The question is which of 11 crystals of space group P3m1 that contain sulfur has a longitudinal speed of sound of 6.01 km/s, within 0.07 km/s. It is answered by calculating the longitudinal speed of sound of the candidates one by one, with PET-OMAD-S in UPET.

Each candidate has a known mean atomic mass, and these values are listed in the following table.

```
candidate   mean atomic mass (u)
BeCd3Se2S2                 71.04
Sc2CS                      33.50
Mg3Zn3TeS5                 46.41
Cd6Te3Se2S                103.94
Zn2Hg2SeS3                 88.39
Mg3TeS2                    44.11
Mg3Cd3Se5S                 69.76
Hg6Te3Se2S                148.03
Cd8Te3SeS4                 93.08
CdHgSeS                   106.01
Zn6Te3Se2S                 80.42
```

In earlier results for crystals of space group P3m1 that contain sulfur, crystals with a higher mean atomic mass mostly showed a lower longitudinal speed of sound. Candidates are therefore picked with this trend in mind. The search is started with BeCd3Se2S2. Its longitudinal speed of sound comes out as 4.08 km/s. A lower mean atomic mass should bring the value up, so Sc2CS is chosen, with 33.50 u. Its result is 6.01 km/s. The crystal that was sought has thus been found.